We had 10 crystals that contain cadmium and wanted one with a shear modulus of 88 GPa, give or take 1 GPa. Each candidate took its own SevenNet-l3i5 calculation in SevenNet, one after the other.

Here is the mean nearest-neighbour distance for each candidate, as known from earlier calculations.

<table>
<tr><th>candidate</th><th>mean nearest-neighbour distance (Å)</th></tr>
<tr><td>Al2CdGeO6 (R3)</td><td>1.9198</td></tr>
<tr><td>ZnCd2S3 (I-4m2)</td><td>2.4738</td></tr>
<tr><td>Zn2Cd2SeS3 (Cm)</td><td>2.4302</td></tr>
<tr><td>CdPbO3 (R32)</td><td>2.2337</td></tr>
<tr><td>CdO (P6_3mc)</td><td>2.2314</td></tr>
<tr><td>ZnCd2HgS4 (Amm2)</td><td>2.4712</td></tr>
<tr><td>Cd2TeSe (P-4m2)</td><td>2.7490</td></tr>
<tr><td>ScCd (CsCl type)</td><td>3.0721</td></tr>
<tr><td>CdAg2Pb (Pmm2)</td><td>2.9955</td></tr>
<tr><td>Ga2Cd3Pt3 (Pmm2)</td><td>2.6287</td></tr>
</table>

The choice was guided by earlier results for crystals that contain cadmium, where those with a larger mean nearest-neighbour distance mostly had a lower shear modulus. First up was ScCd. Its shear modulus was 18 GPa. Since the result was below the target, we moved to a smaller mean nearest-neighbour distance and took Al2CdGeO6 (1.9198 Å), which gave 88 GPa. So this was the crystal we had been looking for.